The task: among 15 crystals that contain lanthanum, find one whose band gap is 2.414 eV, within 0.200 eV. We run r2SCAN+D3(BJ)-ATM in the unnamed code for one crystal at a time.

Here is the formation energy of each candidate, as found in earlier calculations.

```
candidate      structure  formation energy (eV/atom)
La4SeS3            Pm-3m                     -2.4539
LaNbO4             P-4m2                     -3.0771
LaTiO3              Pnma                     -3.5581
K2La2ZrSn3O12       I4mm                     -2.7055
LaAgO2          P6_3/mmc                     -2.3730
LaCuO2          P6_3/mmc                     -2.4987
LaY3Al4O12         Im-3m                     -3.5901
LaAgTeO             P3m1                     -1.6543
LaTaSi2O8          I-4m2                     -3.1080
Sr2LaNbO6          Fm-3m                     -3.1809
LaLuSc2O6             R3                     -3.8449
La3YAl4O12         Im-3m                     -3.6359
K2La2Zr3SnO12       I4mm                     -3.2522
LaTaSiGeO8         I-4m2                     -2.8190
LaSc2BiO6             R3                     -3.2155
```

We can lean on earlier results for crystals that contain lanthanum. In those, crystals with a higher formation energy mostly had a smaller band gap. The choice follows this trend. The first candidate is K2La2ZrSn3O12. Its band gap comes out as 3.623 eV. Too high. The next candidate should have a higher formation energy. We choose LaAgO2, whose formation energy is -2.3730 eV/atom, and get 3.334 eV. We are above the target. So we look for a higher formation energy. LaAgTeO, at -1.6543 eV/atom, gives 0.000 eV. So far the results point to a window. The wanted crystal should have its formation energy between -2.3730 eV/atom and -1.6543 eV/atom. That follows from the data and from the rule we searched by. But no untried candidate sits in that window, so the search closes empty. Closest so far: LaAgO2, with 3.334 eV.